### Search over biaxial strain in the (0001) plane for a target maximum zone-centre phonon frequency without LO shift in MgCl2 (R-3m)

Calculations with PBE+D3(BJ) in GPAW were run to find the biaxial strain in the (0001) plane that brings the maximum zone-centre phonon frequency without LO shift of MgCl2 (R-3m) to 325 cm⁻¹, within 2 cm⁻¹. For this search, the permitted settings are -1.2, 0, +1.2 and +2.4 % and no others.

A first run at +1.2 % results in 336 cm⁻¹. Too high so far. A single run cannot show the direction, so the next run is at +2.4 %, which gives 324 cm⁻¹.

This lies within the tolerance, and the search ends here. For exactly 325 cm⁻¹, interpolation between the runs suggests a setting of about +2.30 %.